At which pressure does the lattice parameter c of ZrTi2Pb3O9 (Cmmm) come to 4.002 Å, within 0.003 Å? I tried to answer this with PBEsol calculations in the unnamed code. The settings available to me were limited to 0, 2, 4, 6 and 8 GPa.

The first calculation, at 4 GPa, comes out at 3.989 Å.

So far the value was too low. It is well established that pressure usually shortens the lattice parameters, so the next setting to try was 0 GPa, and it gave 4.017 Å.

By a straight line through the last two points, the target should lie around 2.1 GPa. At 2 GPa, the nearest setting, the result is 4.003 Å.

That result lies within the tolerance, so three runs were all it took.